The question is simple to state: what biaxial strain in the (001) plane gives ZrTiSe4 (I-4m2) a density of 5.235 g/cm³, to within 0.010 g/cm³? Calculations with LDA in VASP provide the answer. I can only run the calculation at the following settings: 0, +1.5, +3 and +4.5 %.

I start with a run at +3 % and obtain 5.330 g/cm³. My result is too high at this point. Since stretching a crystal usually lowers its density, the next setting should be +4.5 %. It gives 5.242 g/cm³. This is within the tolerance, so the search ends here.